We want to find the biaxial strain in the (001) plane at which the effective hole mass of Si3GeO8 (Cmmm) reaches 1.341 mₑ, within 0.006 mₑ. To answer this, we run PBE calculations in GPAW 26.7.0. We take the crystal structures as relaxed earlier with PBEsol. Calculations can be run only at the settings -1.6, -0.8, 0, +0.8 and +1.6 %.

We start with 0 % and obtain 1.277 mₑ. We are too low so far, but one point alone does not show the direction. A run at +0.8 % gives 1.310 mₑ. Fitting a straight line to the last two points, we expect the target at roughly +1.55 %. The closest available choice, +1.6 %, yields 1.343 mₑ. This is within the tolerance, so the search ends here.